Here 10 crystals that contain gallium are searched for a band gap of 1.7 eV, within 0.1 eV, with one candidate at a time calculated by LDA in GPAW 26.7.0. Structural relaxation preceded these calculations and was done with HSE06+D3. The following table gives the known mean atomic mass of each candidate.

```
candidate,structure,mean atomic mass (u)
AlGaTe5,Cm,104.96
Ga8Se5S3,P3m1,65.55
AlGa3Te10,P1,108.01
Ga2Te5,C2/m,111.06
GaHgCl4,P-1,68.69
GaTe,R-3m,98.66
Al3GaTe10,P1,101.90
NbGaF8,Cmmm,31.46
GaS,R-3m,50.89
GaSe,R3m,74.35
```

For crystals that contain gallium, earlier results indicate that the band gap is mostly smaller where the mean atomic mass is higher. The search uses this as a guide.

1. The first candidate is Ga2Te5, and its band gap comes out as 0.5 eV.
2. Too low a result calls for a lower mean atomic mass, and GaSe, with 74.35 u, gives 0.8 eV.
3. Since the result is too low, the next candidate has a lower mean atomic mass. This is GaS, at 50.89 u, and it gives 1.4 eV.
4. On a straight line through the two latest results, the target lies near a mean atomic mass of 39.16 u. Among the remaining candidates, NbGaF8 (31.46 u) is closest and yields 3.4 eV.

Taken together, the results so far and the rule guiding the search place the sought crystal at a mean atomic mass between 31.46 u and 50.89 u. None of the candidates not yet computed falls in that range, so the search closes after four runs without a match. The nearest value came from GaS, at 1.4 eV.